Which of these 10 crystals of space group Pnma has a Young's modulus of 161.0 GPa, to within 6.0 GPa? We find out by calculating candidates one after another with PET-OMat-S in UPET. Here is the mean nearest-neighbour distance of each candidate, taken from earlier calculations:

| candidate | mean nearest-neighbour distance (Å) |
|---|---|
| YCoO3 | 2.00 |
| NaAgSe | 2.84 |
| ZnAsS | 2.38 |
| AgBiS | 2.54 |
| NiSi | 2.29 |
| ZnBiS | 2.53 |
| ZnSbS | 2.49 |
| TaVIr | 2.50 |
| BaHfTe3 | 3.00 |
| LiNiP | 2.35 |

Earlier work on crystals of space group Pnma gives a useful rule of thumb: larger mean nearest-neighbour distance, mostly lower Young's modulus. That is what steers the next pick.

Starting with NaAgSe, we get a Young's modulus of 43.6 GPa. The result is below target, so a smaller mean nearest-neighbour distance is called for. ZnAsS has 2.38 Å and comes out at 50.0 GPa. Below target, so on to YCoO3, where the mean nearest-neighbour distance is smaller (2.00 Å). It gives 219.6 GPa. Above target, so on to NiSi, where the mean nearest-neighbour distance is larger (2.29 Å). It gives 166.5 GPa. This is the crystal we were looking for, so the search stops after four runs.